### Finding the biaxial strain in the (001) plane that gives NbMoC2 (Pmm2) a chosen mean nearest-neighbour distance

The aim here is to find the biaxial strain in the (001) plane that gives NbMoC2 (Pmm2) a mean nearest-neighbour distance of 2.205 Å, within 0.001 Å. All runs use PBEsol, in VASP 6.6.1. The available runs are limited to -0.5, 0, +0.5 and +1 %.

The search starts at -0.5 %. This gives 2.192 Å. The result so far is too low. Since stretching a crystal usually moves its atoms apart, the next setting is +0.5 %. It gives 2.202 Å. A linear estimate from the last two runs puts the target near +0.80 %. The closest available setting is +1 %, which gives 2.207 Å. The settings +0.5 % and +1 % are neighbours. The target of 2.205 Å lies between their results. Neither result is within the tolerance. The closest is +1 %, with 2.207 Å. A straight line between the two results reaches the target at about +0.80 %.